**Bi2SeO2 (I4/mmm): setting the density by varying the biaxial strain in the (110) plane**

For Bi2SeO2 (I4/mmm), the biaxial strain in the (110) plane is sought at which the density comes to 9.32 g/cm³ (within 0.02 g/cm³). Calculations with PBEsol in VASP were used for this. It should be kept in mind that calculations are possible at 0, +1.2, +2.4 and +3.6 % and at no other settings.

The initial run was done at 0 % and yields 9.63 g/cm³.
The value so far is too high. Since stretching a crystal usually lowers its density, the next run uses +2.4 %, which gives 9.31 g/cm³.
That lies within the tolerance, and no further runs were needed.
An interpolation between the calculated points places exactly 9.32 g/cm³ at roughly +2.33 %.